# Searching crystals of space group F-43m for a wanted maximum zone-centre phonon frequency without LO shift

We looked for a crystal among 11 crystals of space group F-43m whose maximum zone-centre phonon frequency without LO shift is 501.6 cm⁻¹, with a tolerance of 10.0 cm⁻¹. Each candidate was calculated in turn with PET-MAD-S 1.6 in UPET 0.3.1.

Earlier calculations give us the mean nearest-neighbour distance of each candidate, listed in the following table.

| candidate | mean nearest-neighbour distance (Å) |
|---|---|
| KLaCd4 | 3.2112 |
| LiLu4AlSe8 | 2.5491 |
| InAgAu2 | 2.8911 |
| CsRbInAgCl6 | 2.7822 |
| NaInGeF6 | 1.9930 |
| CsRbInAgF6 | 2.3351 |
| TiInAgPd | 2.8098 |
| LiAlPtSn | 2.7539 |
| Li2AuSn | 2.8056 |
| YMgScOs | 2.9804 |
| Li2CuSn | 2.7050 |

Previous results for crystals of space group F-43m suggest that the mean nearest-neighbour distance and the maximum zone-centre phonon frequency without LO shift tend to move in opposite directions: a larger mean nearest-neighbour distance mostly means a lower maximum zone-centre phonon frequency without LO shift. We let this guide our choice.

First we calculated NaInGeF6: 599.6 cm⁻¹.

The result is too high. CsRbInAgF6, with a mean nearest-neighbour distance of 2.3351 Å, is a candidate with a larger mean nearest-neighbour distance, and it gives 506.7 cm⁻¹.

That is close enough, so this is the one.